For LaGaO3 (Imma), the biaxial strain in the (010) plane giving a volume per atom of 11.76 Å³ (within 0.01 Å³) is determined by PET-MAD-S 1.6 calculations in UPET. Results can be obtained for -2.4, -1.6, -0.8 and 0 %, but not for intermediate or other settings.

A first run at -1.6 % gives 11.57 Å³. Because stretching a crystal usually gives it more volume, a value that is too low points to the next setting, -0.8 %. It gives 11.67 Å³. Fitting a straight line to the last two runs puts the target near -0.08 %. At 0 %, the nearest available setting, the result is 11.76 Å³. With the target of 11.76 Å³ met within tolerance, no further run is needed. The search took three runs.